## Choosing the biaxial strain in the (0001) plane that gives GeSb2S4 (R-3m) a wanted mean nearest-neighbour distance

Using rVV10 in the unnamed code, we look for the biaxial strain in the (0001) plane that brings the mean nearest-neighbour distance of GeSb2S4 (R-3m) to 2.5867 Å, within 0.0010 Å. What we have to work with is a fixed set of settings, namely -1, -0.5, 0, +0.5 and +1 %.

Our opening run at -0.5 % yields 2.5762 Å. The value so far is too low, and since stretching a crystal usually moves its atoms apart, the next setting to try is +0.5 %, which gives 2.5868 Å. This lands close enough to 2.5867 Å, so we are done after two runs.